Searching crystals that contain aluminium for a given longitudinal speed of sound

Which of these 12 crystals that contain aluminium has a longitudinal speed of sound of 6.3 km/s, within 0.1 km/s? The longitudinal speed of sound is calculated with HSE06 in the unnamed plane-wave code, one candidate at a time.

The table below gives the known mean atomic mass for each candidate.

\begin{tabular}{lrr}
\hline
candidate & structure & mean atomic mass (u) \\
\hline
AlAg & WC type & 67.4 \\
Al2Ru & Pnma & 51.7 \\
AlGa2Co2 & P-3m1 & 56.9 \\
Al3Co2 & P-3m1 & 39.8 \\
Zr3Al3Cu2Pd & P-62m & 65.3 \\
Al5InAs6 & C222 & 58.3 \\
ZnAlGaSiAs4 & I-4 & 61.2 \\
TaNbAl6 & P4/nmm & 54.5 \\
TaAlCu2 & P4/mmm & 83.8 \\
Ti6AlSnC2 & Fm-3m & 45.7 \\
TiAl5Cu & P4/mmm & 35.2 \\
Al4GaN5 & R-3m & 24.8 \\
\hline
\end{tabular}

In earlier results for crystals that contain aluminium, the ones with a higher mean atomic mass mostly had a lower longitudinal speed of sound. This serves as a guide for the search.

1. The search starts with ZnAlGaSiAs4, which gives 5.5 km/s.
2. The value falls short, so the search turns to TaNbAl6, whose mean atomic mass is lower at 54.5 u. Its result is 7.1 km/s.
3. Drawing a straight line through the two latest results, the target should lie near a mean atomic mass of 57.9 u. The closest remaining candidate is Al5InAs6 (58.3 u), which yields 5.6 km/s.
4. A straight line through the last two results puts the target at a mean atomic mass of about 56.5 u. Of the candidates left, AlGa2Co2 comes nearest, at 56.9 u, and gives 6.0 km/s.

After four runs, the search ends without a match. The results so far and the rule that guided the search point to a mean atomic mass between 54.5 u and 56.9 u, but none of the untried candidates falls in that range. The closest result was that of AlGa2Co2, at 6.0 km/s.